**Search for a specified ionisation energy in films with (100) faces**

This section identifies which of 9 films with (100) faces reaches an ionisation energy of 5.939 eV to within 0.090 eV. Each candidate is calculated in turn with PBE+D3(BJ) in VASP 6.6.1. Prior to these calculations, the structures were relaxed with PBEsol.

The following table lists the band gap of the candidates, taken from earlier calculations.

\begin{tabular}{lrrr}
\hline
candidate & crystal structure & film & band gap (eV) \\
\hline
BaIF(100) & P4/nmm & 11.5 Å & 3.63 \\
SiGeN2O(100) & P2\_1 & 19.2 Å & 2.99 \\
SiGeO4(100) & Pmn2\_1 & 8.4 Å & 1.12 \\
NaZnP(100) & P4/nmm & 8.0 Å & 0.71 \\
Ga3SbAs2(100) & I-4m2 & 10.3 Å & 0.54 \\
MgGe3SnO8(100) & – & 10 Å, Sn at the surface & 3.39 \\
Li3SbO4(100) & I4/mmm & 10.4 Å & 1.78 \\
GeO2(100) & rutile & 6.6 Å & 2.43 \\
Al3GaInAs5(100) & Imm2 & 8.1 Å & 0.92 \\
\hline
\end{tabular}

Earlier results for films with (100) faces show that those with a larger band gap mostly have a higher ionisation energy. This guides the choice of candidates. For SiGeO4(100), the first candidate, the ionisation energy comes out as 6.860 eV. Since the result exceeds the target, the next candidate has a smaller band gap. This is NaZnP(100) (0.71 eV), which gives 3.597 eV. Linear estimation from the last two results points to a band gap of about 1.00 eV. We take Al3GaInAs5(100), whose band gap of 0.92 eV is the closest available, and obtain 5.032 eV. No untried candidate has a band gap in the interval from 0.92 eV to 1.12 eV, which is where the results and the search rule locate the wanted crystal. The search therefore stops here. The nearest result was that of Al3GaInAs5(100), 5.032 eV.